## The biaxial strain in the (001) plane at which La2Sc2SiSn (I4mm) attains a specified mean nearest-neighbour distance

This brief records a search for the biaxial strain in the (001) plane that brings the mean nearest-neighbour distance of La2Sc2SiSn (I4mm) to 3.0485 Å, to within 0.0009 Å, using MACE-MPA-0 as implemented in MACE. Results can be obtained at -0.5, 0, +0.5 and +1 %. Intermediate or additional settings are not available.

Starting at +1 %, the value obtained is 3.0658 Å. At this stage the result is too high. It is known that stretching a crystal usually moves its atoms apart. The search therefore moves to 0 %, where the value is 3.0554 Å. From the last two runs, a linear estimate puts the target at approximately -0.66 %. The nearest setting that can be used is -0.5 %, which gives 3.0481 Å. The target is thereby reached within the tolerance, which ends the search after a total of three runs.